Calculations with PBEsol, carried out in VASP for one candidate after another, are used to find which of 9 films that contain phosphorus has an ionisation energy of 5.346 eV within 0.020 eV. Values of the band gap, known from earlier calculations, are available for all candidates and are gathered below.

| candidate | crystal structure | film | band gap (eV) |
|---|---|---|---|
| In6SbAs2P3(10-10) | P31m | 6.4 Å | 0.847 |
| Ga3In2As4P(11-20) | R3m | 8.2 Å | 1.034 |
| AlGaIn2As3P(010) | Cm | 4.1 Å | 1.644 |
| AlGaAsP(010) | Pmc2_1 | 20.4 Å | 0.931 |
| In6Sb2AsP3(010) | Cm | 13.0 Å | 0.644 |
| In3AsP2(100) | I-4m2 | 4.2 Å | 1.607 |
| AlGaPN(010) | Cm | 7.0 Å | 0.969 |
| Al2GaP2N(100) | Imm2 | 3.6 Å | 1.227 |
| In5P3N2(100) | Imm2 | 5.8 Å | 0.635 |

Previous results for films that contain phosphorus indicate that a larger band gap mostly comes with a higher ionisation energy. Candidates are chosen with this in mind.

We begin with In3AsP2(100), which gives 5.195 eV. Being too low, the value points to a larger band gap. Accordingly, AlGaIn2As3P(010) (1.644 eV) is calculated next, giving 5.345 eV. With this result inside the tolerance, the search among the crystals stops here.